At what biaxial strain in the (10-10) plane does Na2BrCl (R-3m) attain a band gap of 4.20 eV, to within 0.01 eV? Calculations with PBE in VASP 6.6.1 are used to answer this. Calculations are available only at the following settings: -1, 0, +1 and +2 %.

At +1 %, the initial calculation yields 4.09 eV. As the result falls short of the target and its dependence on the setting is not yet known, a second point is taken at -1 %, which gives 4.20 eV. This agrees with the target of 4.20 eV within the tolerance, and the search ends after two runs.